In this example we search among 10 crystals that contain sodium. The goal is a band gap of 0.5 eV, within 0.1 eV. We run WC calculations in Quantum ESPRESSO, one candidate after another. Before these calculations, the structures were relaxed. The method used for that step was PBEsol. Each candidate has a known mean atomic mass. The following table lists them.

| candidate | structure | mean atomic mass (u) |
|---|---|---|
| NaNbO3 | P4mm | 32.8 |
| NaAg4Bi2 | R-3m | 124.6 |
| NaLiAs2Se4 | Cm | 62.0 |
| NaNbO3 | Pm | 32.8 |
| NaGaSe2 | I-42d | 62.7 |
| Na2BH4ClO4 | P4/nmm | 13.4 |
| NaGaO2 | R-3m | 31.2 |
| NaO | P-62m | 19.5 |
| Na4Zn4SiSe2C | I4mm | 46.0 |
| NaVO2 | C2/m | 26.5 |

We can use earlier results for crystals that contain sodium. In these, a higher mean atomic mass usually comes with a smaller band gap. So the mean atomic mass helps us choose. We start with NaNbO3 (P4mm). The calculation gives 1.7 eV. The target is lower than this. We move to a crystal with a higher mean atomic mass. That is NaLiAs2Se4, at 62.0 u. The result is 0.5 eV. Here we have found the crystal we were looking for. No more candidates need checking.